### Matching a Young's modulus within crystals that contain zinc

The goal is to find, among 12 crystals that contain zinc, one with a Young's modulus of 158.58 GPa ± 5.00 GPa. Each candidate is calculated with MACE-MPA-0 in MACE. Previous calculations provide the volume per atom of every candidate, as listed below.

\begin{tabular}{lrr}
\hline
candidate & structure & volume per atom (Å³) \\
\hline
Mg3Zn2CdSe6 & P31m & 26.502 \\
Zn5HgTe6 & P3m1 & 30.986 \\
MnZnO2 & I4\_1/amd & 10.952 \\
ZrZn2 & cubic Laves & 16.695 \\
ZnPbTe2 & R-3m & 29.193 \\
Ba3ZnO & Pm-3m & 33.339 \\
BaZn2AsP & P3m1 & 23.739 \\
ZnSnTeC & R3m & 21.573 \\
MgZn2CdSi2O8 & C2/m & 10.579 \\
ScZnTl & P6\_3/mmc & 20.718 \\
MgZnO2 & P-4m2 & 12.257 \\
ZrZnSeO2 & P4/mmm & 18.661 \\
\hline
\end{tabular}

The choice of candidate follows a trend seen in earlier results for crystals that contain zinc: a larger volume per atom mostly comes with a lower Young's modulus.

1. Starting with ZnPbTe2, we obtain a Young's modulus of 29.23 GPa.
2. Since the value is too low, we choose MgZn2CdSi2O8, whose volume per atom is smaller at 10.579 Å³. The result is 171.74 GPa.
3. A linear estimate from the last two results points to a volume per atom near 12.298 Å³. The closest remaining candidate is MgZnO2, at 12.257 Å³, with a result of 116.98 GPa.
4. A straight line through the last two results puts the target at a volume per atom of about 10.982 Å³. Of the remaining candidates, MnZnO2 comes nearest (10.952 Å³) and gives 156.16 GPa.

The search therefore ends here, with this crystal as the one sought.